Which of 12 crystals that contain mercury has an effective electron mass of 0.12 mₑ, within 0.01 mₑ? The effective electron mass is calculated for one candidate at a time with r2SCAN in VASP 6.6.1.

The band gap of each candidate has been calculated before. The table that follows reports these results.

```
candidate,structure,band gap (eV)
Na2HgSnSe3S,Cm,0.8
MgHgTe2,I-42d,1.2
Mg2CdHgSeS3,Amm2,1.6
MgZn4HgSe2S4,Cm,1.5
ZnCdHg2Te4,I-42m,0.4
Cd5HgTe6,P31m,0.9
Mg5HgS6,P3m1,1.8
Zn3Be2HgS6,P3m1,1.3
HgF2,fluorite,1.4
Cd4HgSe5,I-4m2,0.6
Rb4ZnHgCl8,Pm,3.5
MgIn4HgS8,F-43m,1.4
```

Earlier results for crystals that contain mercury show that those with a larger band gap mostly have a larger effective electron mass. This trend guides the choice of the next candidate.

Starting with Mg2CdHgSeS3, we obtain 0.19 mₑ. The result exceeds the target. We therefore turn to HgF2, whose band gap of 1.4 eV is smaller. Its value is 0.31 mₑ. The result for HgF2 moved away from the target, against the rule of thumb. The band gap is evidently not all that counts. The search continues. The next candidate, Cd5HgTe6, has a smaller band gap of 0.9 eV, since the last result was too high. It gives 0.07 mₑ. This is too low, so a crystal with a larger band gap comes next. It is MgHgTe2, with a band gap of 1.2 eV, and it gives 0.12 mₑ. The result falls within the tolerance around the target. This crystal is therefore the one looked for, found after four runs.